The aim of this search is to identify, among 15 crystals of four elements, one whose formation energy equals -1.2195 eV/atom to within 0.0900 eV/atom. Each candidate was calculated individually with GPAW at the r2SCAN level.

Each candidate's volume per atom is already known from earlier calculations, and the values are tabulated as follows.

```json
[
  {"candidate": "K3MgCd2F9", "structure": "P-3m1", "volume per atom (Å³)": 15.29},
  {"candidate": "YSc2InN4", "structure": "P4mm", "volume per atom (Å³)": 12.58},
  {"candidate": "Pd3PtSiGe3", "structure": "Imm2", "volume per atom (Å³)": 15.45},
  {"candidate": "Ca2GaCuSe4", "structure": "I-42m", "volume per atom (Å³)": 28.12},
  {"candidate": "Zn2SiGeSb4", "structure": "Pc", "volume per atom (Å³)": 27.81},
  {"candidate": "Al2InAsP2", "structure": "Imm2", "volume per atom (Å³)": 22.88},
  {"candidate": "InBSbP", "structure": "P3m1", "volume per atom (Å³)": 20.64},
  {"candidate": "ZrTa5CN5", "structure": "P3m1", "volume per atom (Å³)": 10.91},
  {"candidate": "AlBSbP", "structure": "P3m1", "volume per atom (Å³)": 19.48},
  {"candidate": "Ti3Co3Si2Sn", "structure": "P-62m", "volume per atom (Å³)": 13.95},
  {"candidate": "Ca3Hf3Sn2C2", "structure": "P-4m2", "volume per atom (Å³)": 20.75},
  {"candidate": "TaNbCN", "structure": "P4/mmm", "volume per atom (Å³)": 10.91},
  {"candidate": "Cu2HgSnSe4", "structure": "I-42m", "volume per atom (Å³)": 24.80},
  {"candidate": "NbAlPb2O6", "structure": "P4/mmm", "volume per atom (Å³)": 12.21},
  {"candidate": "Al6CoPtIr4", "structure": "P4/mmm", "volume per atom (Å³)": 13.36}
]
```

Among crystals of four elements, a larger volume per atom has in earlier results mostly gone with a higher formation energy. The selection of candidates was guided accordingly.

We began with Ti3Co3Si2Sn, obtaining a formation energy of -0.5466 eV/atom. This is too high, so a crystal with a smaller volume per atom was chosen next: ZrTa5CN5, with a volume per atom of 10.91 Å³. It gives -1.2047 eV/atom. This crystal meets the requirement, and no further candidates were examined.